# A search over thickness of a film with (110) faces for a chosen electron affinity of Sr2SeS (P4/mmm)

To find the thickness of a film with (110) faces at which Sr2SeS (P4/mmm) had an electron affinity of 1.833 eV, within 0.010 eV, a series of HSE06@PBE calculations was run in GPAW. Prior to these calculations, r2SCAN had been used to relax the crystal structures. Only the settings 6.2, 9.3, 12.4 and 15.5 Å were available for the runs.

The first value obtained, at 9.3 Å, was 1.706 eV. Too low a value had been obtained, and with only one run the direction was unclear. At 6.2 Å, the second run gave 1.555 eV. The last step had gone the wrong way, so the next run was made on the other side, at 15.5 Å. It gave 1.832 eV. Since this fell within the tolerance, the search stopped after three runs.